Choosing among crystals of space group P1 that contain nitrogen to match a set density

Using MACE-MPA-0 in MACE, we look through 10 crystals of space group P1 that contain nitrogen one by one for a density of 5.947 g/cm³, within 0.200 g/cm³.

Below, each candidate is listed with its known mean atomic mass.

```json
[
  {"candidate": "Ta3NbV2N3", "mean atomic mass (u)": 86.6},
  {"candidate": "Y2Sc2InN5", "mean atomic mass (u)": 45.3},
  {"candidate": "YGa9In2N12", "mean atomic mass (u)": 46.4},
  {"candidate": "GaIn5As4N2", "mean atomic mass (u)": 81.0},
  {"candidate": "Ga5SbAs2N2", "mean atomic mass (u)": 64.8},
  {"candidate": "ZrHf2Sn3N8", "mean atomic mass (u)": 65.5},
  {"candidate": "ZrHf2Ge3N8", "mean atomic mass (u)": 55.6},
  {"candidate": "SiGe2CN4O2", "mean atomic mass (u)": 27.3},
  {"candidate": "ZrHf2Si3N8", "mean atomic mass (u)": 46.0},
  {"candidate": "Ta4Nb2CN2", "mean atomic mass (u)": 105.5}
]
```

Previous results for crystals of space group P1 that contain nitrogen point to a trend: a higher mean atomic mass mostly comes with a higher density. The search follows this trend. For ZrHf2Sn3N8, the first candidate, the calculated density is 6.996 g/cm³. This is above the target, so we move to a crystal with a lower mean atomic mass, namely ZrHf2Ge3N8 (55.6 u), which gives 7.253 g/cm³. With ZrHf2Ge3N8, the result moves further from the target rather than closer, so the mean atomic mass alone cannot guide the search. We keep going. Since the value is too high, a crystal with a lower mean atomic mass comes next. That is Y2Sc2InN5, at 45.3 u, and it yields 5.725 g/cm³. From a straight line through the last two results, the mean atomic mass we want is about 46.8 u. The nearest remaining candidate is YGa9In2N12 (46.4 u), giving 6.032 g/cm³. This crystal is the one sought, which ends the search after four runs.